# Searching crystals that contain aluminium for a given minimum direct gap

This section looks for one among 12 crystals that contain aluminium with a minimum direct gap of 1.55 eV, within 0.09 eV. Candidates are calculated one at a time with HSE06 in VASP. The following table collects known values. It lists the formation energy of each candidate, as found in earlier calculations.

| candidate | structure | formation energy (eV/atom) |
|---|---|---|
| AlGaAg2S4 | I-4 | -0.759 |
| AlAgSe2 | I-42d | -0.776 |
| AlAgSe2 | P-4m2 | -0.739 |
| NaMg2AlSe4 | I-42m | -1.290 |
| LaAlCu2O4 | C2/m | -2.145 |
| ZnAlNO | Pca2_1 | -1.609 |
| Al4CSN2 | I-42m | -0.966 |
| AlGaAu2S4 | I-4 | -0.568 |
| Al4SeCN2 | I-42m | -0.831 |
| Sr2NbAlO6 | Fm-3m | -3.154 |
| LaAlS3 | R-3c | -1.718 |
| Al3Si5N9O | Pbcm | -1.192 |

Among crystals that contain aluminium, the formation energy and the minimum direct gap mostly move in opposite directions. So a higher formation energy points to a smaller minimum direct gap. This guides the next choice.

The first calculation is for Al4CSN2. Its minimum direct gap is 1.92 eV.

This is too high. So the next candidate should have a higher formation energy. It is AlAgSe2 (P-4m2), with a formation energy of -0.739 eV/atom. It gives 1.83 eV.

The result is too high. The next candidate is AlGaAu2S4, with a higher formation energy of -0.568 eV/atom. It gives 1.50 eV.

So this crystal meets the target of 1.55 eV. The search stops.